## Finding the share of Sc replaced by Pb at which ScS (rock salt) reaches a target Young's modulus

In this section I look for the share of Sc replaced by Pb that brings the Young's modulus of ScS (rock salt) to 97.19 GPa, within 4.00 GPa, with calculations done in UPET at the PET-OMAD-S level. Only the settings 0, 25, 75 and 100 % were available for the runs.

I started with a run at 0 %, which gives 147.67 GPa. Run one used an end setting and came out too high. That leaves settings on one side only. Next is 25 %, which gives 99.47 GPa. That is within the tolerance, so this run concluded the search.